Which biaxial strain in the (0001) plane brings the volume per atom of ScAlN2 (P3m1) to 12.19 Å³, within 0.03 Å³? The answer is sought with PBE in CP2K 2026.2. Calculations are available only at the following settings: -3, -1.5, 0, +1.5 and +3 %.

Starting at +1.5 %, the run gives 12.66 Å³. So far the result is too high. It is known that stretching a crystal usually gives it more volume. The search therefore continues with −1.5 % and obtains 12.39 Å³. Drawing a straight line through the last two results puts the target near −3.7 %. At the nearest setting, −3 %, the result is 12.19 Å³. Here the result meets the tolerance, and the search ends.